## Picking, from bismuth-doped crystals, a crystal with a chosen change in volume per atom

We are given 12 bismuth-doped crystals and need one with a change in volume per atom of 2.70 %, to within 0.20 %. Candidates are calculated one by one using r2SCAN in the unnamed code. Here are the candidates together with their distance to the site's neighbours, taken from earlier calculations.

| candidate | crystal structure | defect | mean distance to neighbours (Å) |
|---|---|---|---|
| Si3GeO8 | P2/m | Bi-doped, cell of 48 atoms | 2.1082 |
| Mg2Cd3Se5 | I-4m2 | Bi-doped, cell of 50 atoms | 2.8427 |
| WO3 | P2_1/c | Bi-doped, cell of 32 atoms | 2.0713 |
| SnSiO4 | C222_1 | Bi-doped, cell of 24 atoms | 2.1085 |
| NiSi2 | fluorite | Bi-doped, cell of 24 atoms | 2.5191 |
| InCdSbTe | R3m | Bi-doped, cell of 28 atoms | 2.8826 |
| Ag2O3 | Fdd2 | Bi-doped, cell of 30 atoms | 2.2211 |
| AlAs | zinc blende | Bi-doped, cell of 54 atoms | 2.6405 |
| CdSe | zinc blende | Bi-doped, cell of 32 atoms | 2.8476 |
| Sb4Te4SeS | P1 | Bi-doped, cell of 30 atoms | 3.0338 |
| V | bcc | Bi-doped, cell of 32 atoms | 2.7583 |
| Zn2SiGeAs4 | I-4 | Bi-doped, cell of 32 atoms | 2.7466 |

Earlier results for bismuth-doped crystals show that those with a larger distance to the site's neighbours mostly have a smaller change in volume per atom. This guides the choice of the next candidate.

1. The first candidate is Bi-doped InCdSbTe, whose change in volume per atom comes out as 0.67 %.
2. Too low, then. Next is Bi-doped NiSi2, whose distance to the site's neighbours of 2.5191 Å is smaller, and it yields 6.22 %.
3. Next, a linear estimate gives a distance to the site's neighbours of about 2.7496 Å, and Bi-doped Zn2SiGeAs4, with 2.7466 Å, is the closest candidate left. It gives 2.76 %.

This is the crystal we were looking for, so the search ends.